The task is to find, among 15 crystals that contain ruthenium, the one with a density of states near the Fermi level of 0.558 states/eV per atom within 0.040 states/eV per atom. Calculations with MS2 in GPAW treat the candidates one by one. A separate method, r2SCAN, supplies the relaxed crystal structures used here.

For every candidate, the mean atomic mass is already known and appears in the table.

| candidate | structure | mean atomic mass (u) |
|---|---|---|
| NbRu | CsCl type | 97 |
| VRu | CsCl type | 76 |
| RuWCN | P3m1 | 78 |
| RuBiO3 | R3c | 72 |
| IrRuO4 | Cmmm | 60 |
| Al4CuRu | C2/m | 45 |
| Ta2Ru | I4/mmm | 154 |
| TiTaRu2 | P4/mmm | 108 |
| TiNbRu2 | P4/mmm | 86 |
| RuMoCN | P3m1 | 56 |
| Nb2Ru | I4/mmm | 96 |
| TaRu | CsCl type | 141 |
| AlRu | CsCl type | 64 |
| VRu | Imma | 76 |
| RuMo2 | I4/mmm | 98 |

The search relies on a trend from earlier results for crystals that contain ruthenium: where the mean atomic mass is higher, the density of states near the Fermi level is mostly higher as well.

The first candidate is Ta2Ru. Its density of states near the Fermi level is 0.915 states/eV per atom. The result exceeds the target. The search moves to a lower mean atomic mass and takes TaRu (141 u), which gives 1.478 states/eV per atom. The result for TaRu moves away from the target, against the rule of thumb, so the mean atomic mass does not settle the matter alone. Since the value lies above the target, the search picks RuBiO3, whose mean atomic mass of 72 u is lower. It gives 0.566 states/eV per atom. With this match, the search concludes after three runs.